For TaW (Cmmm) I look for the thickness of a film with (010) faces at which the density of states near the Fermi level comes to 1.299 states/eV per atom, within 0.020 states/eV per atom, using WC calculations in GPAW. I should add that the structures themselves were relaxed earlier with PBE, not with the method used for these values. The runs I have available cover 4.6, 6.9, 9.2 and 11.5 Å and nothing in between.

At 9.2 Å I obtain 0.829 states/eV per atom. Too low, then. I do not yet know which way to move, so I try 6.9 Å, which gives 0.935 states/eV per atom.

That moved in the right direction, though not far enough. The next run is at 4.6 Å, further on, and gives 1.302 states/eV per atom. This is close enough. The answer is 4.6 Å, where the value is 1.302 states/eV per atom.